### Finding the biaxial strain in the (001) plane that gives Ni2Cu3 (C2/m) the wanted density

We want to know at what biaxial strain in the (001) plane the density of Ni2Cu3 (C2/m) comes to 9.79 g/cm³, give or take 0.02 g/cm³. To find out, we run PET-OMAD-S in UPET. Runs can only be done at the following settings: -4.5, -3, -1.5 and 0 %.

The first run, at 0 %, gives 9.42 g/cm³. The result so far is too low. Since stretching a crystal usually lowers its density, the next run uses -3 %, which gives 9.67 g/cm³. The linear estimate from the last two runs is about -4.4 %. At -4.5 %, the nearest available setting, we get 9.79 g/cm³. That falls within the tolerance, so the search is finished.